The question is which thickness of a film with (10-10) faces brings the ionisation energy of ScInS3 (P6_3/mmc) to 6.287 eV within 0.030 eV. It is answered by runs with rev-vdW-DF2 in CP2K. The geometries come from an earlier relaxation with PBE. Runs are possible only at 3.6, 7.2, 10.8 and 14.4 Å.

The search starts at 3.6 Å. The result is 6.390 eV. At the extreme setting of the first run, the value is too high. This leaves settings on one side only. The search moves to 10.8 Å. It gives 5.948 eV. The target lies between the results at 3.6 Å and 10.8 Å. So the next run is at 7.2 Å, between them. It gives 6.299 eV. The target is met at 7.2 Å, with 6.299 eV. That took three runs.

The runs, in the order in which they were made, are as follows.

```
thickness (Å)  ionisation energy (eV)
3.6                             6.390
10.8                            5.948
7.2                             6.299
```